The task is to find the strain along [100] under uniaxial stress that gives Ti7NbN8 (C2/m) a transverse strain of -0.61 %, to within 0.06 %. The transverse strain is calculated with PET-OMAD-S in UPET. The available runs are limited to -2, -1, +1 and +2 %.

At +1 %, the calculation yields -0.31 %. The current value is too high. Since a crystal that is stretched in one direction usually shrinks across it, the setting should move accordingly. The next run uses +2 %. Its value is -0.61 %. The result falls within the tolerance around the target. The search is complete after two runs.